In this example we search 13 crystals that contain indium for one with a longitudinal speed of sound of 6.56 km/s, within 0.10 km/s. Each candidate's longitudinal speed of sound is calculated in turn with PET-OMAD-S in UPET 0.3.1.

For every candidate we already know the mean atomic mass, as shown in the following table.

```json
[
  {"candidate": "Al2In6Sb7As", "structure": "Cm", "mean atomic mass (u)": 104.38},
  {"candidate": "In2PN", "structure": "P3m1", "mean atomic mass (u)": 68.66},
  {"candidate": "Ga2In3As5", "structure": "Cm", "mean atomic mass (u)": 85.85},
  {"candidate": "Ga3In3Sb2AsP3", "structure": "Cm", "mean atomic mass (u)": 80.42},
  {"candidate": "AlGaIn2N4", "structure": "Pm", "mean atomic mass (u)": 47.80},
  {"candidate": "InB3P4", "structure": "P-43m", "mean atomic mass (u)": 33.89},
  {"candidate": "In3Pd2", "structure": "P-3m1", "mean atomic mass (u)": 111.46},
  {"candidate": "InAuPdSb", "structure": "P3m1", "mean atomic mass (u)": 134.99},
  {"candidate": "AlGa3InAs3P2", "structure": "Cm", "mean atomic mass (u)": 63.77},
  {"candidate": "InNi", "structure": "CsCl type", "mean atomic mass (u)": 86.76},
  {"candidate": "InAg4Au2Sn", "structure": "P3m1", "mean atomic mass (u)": 132.37},
  {"candidate": "GaInBiAs", "structure": "R3m", "mean atomic mass (u)": 117.11},
  {"candidate": "LiIn2BiSeS", "structure": "Imm2", "mean atomic mass (u)": 92.77}
]
```

A helpful pattern from earlier results on crystals that contain indium is that a higher mean atomic mass usually comes with a lower longitudinal speed of sound. We follow it when choosing. First, Ga3In3Sb2AsP3: the calculation gives 4.28 km/s. That is too low, so we pick a crystal with a lower mean atomic mass: InB3P4, whose mean atomic mass is 33.89 u. It gives 7.55 km/s. A straight line through the last two results puts the target at a mean atomic mass of about 47.98 u. Of the crystals left, AlGaIn2N4 comes nearest, with 47.80 u, and it gives 6.51 km/s. That falls within the tolerance, so the search among the crystals is complete.